To find out which strain along a shortest lattice vector under uniaxial stress brought the effective electron mass of Pt2SnTe3SeS2 (single layer) to 0.771 mₑ (within 0.010 mₑ), I did a series of calculations in GPAW with PBEsol. The calculations could only be run at -2.4, -1.2, 0 and +1.2 %.

At 0 %, the first result was 0.870 mₑ. Too high, and one point was not enough to know the direction. A second run at +1.2 % gave 0.958 mₑ.

A linear estimate from the previous two points gave about -1.4 %. I ran the nearest available setting, -1.2 %, which gave 0.807 mₑ. The step was in the right direction but too small. Going further to -2.4 % gave 0.767 mₑ. That matched the target of 0.771 mₑ within the tolerance, so I stopped.